Search over strain along [0001] under uniaxial stress for TiVCN (R3m), target volume per atom 9.13 Å³ within 0.01 Å³, using PBEsol in VASP 6.6.1. Runs are possible only at -1.2, 0, +1.2 and +2.4 %.

Beginning at 0 %: 9.08 Å³. The result so far is too low, and stretching a crystal usually gives it more volume. +2.4 % is therefore next and gives 9.20 Å³. A straight line through the last two results points to about +1.0 %. +1.2 % is the nearest setting and gives 9.14 Å³. This is within tolerance, and the search ends after three runs.